The search covers 13 crystals that contain aluminium and stops at one whose minimum direct gap is 2.8 eV, within 0.1 eV. Calculations use WC in FLEUR, one candidate per run. Before these calculations, all structures had been relaxed with PBE. Already known for every candidate is the mean atomic mass, listed here:

| candidate | structure | mean atomic mass (u) |
|---|---|---|
| ScAlO3 | I4/mcm | 24.0 |
| Al2GaSb3 | P3m1 | 81.5 |
| NaAlH4 | I4_1/a | 9.0 |
| Al2O3 | C2/m | 20.4 |
| Al2AsP | R3m | 40.0 |
| LaAlO3 | P6_3/mmc | 42.8 |
| YScAlN3 | P3m1 | 33.8 |
| AlIn2P3 | P3m1 | 58.3 |
| AlGaIn2O6 | P-6m2 | 42.2 |
| AlIn3O6 | R3 | 46.7 |
| La2AlGaO6 | R-3 | 47.1 |
| Al2GaInN4 | P3m1 | 36.8 |
| Al2GaInO6 | R3 | 33.5 |

Among crystals that contain aluminium, a higher mean atomic mass mostly goes with a smaller minimum direct gap, according to earlier results. This guides the choice of candidates.

First calculated is Al2AsP. Its minimum direct gap comes out as 2.0 eV.

Too low. The next candidate, Al2GaInO6, has a lower mean atomic mass of 33.5 u and gives 2.8 eV.

At 2.8 eV, Al2GaInO6 meets the target of 2.8 eV. In total, two runs were needed.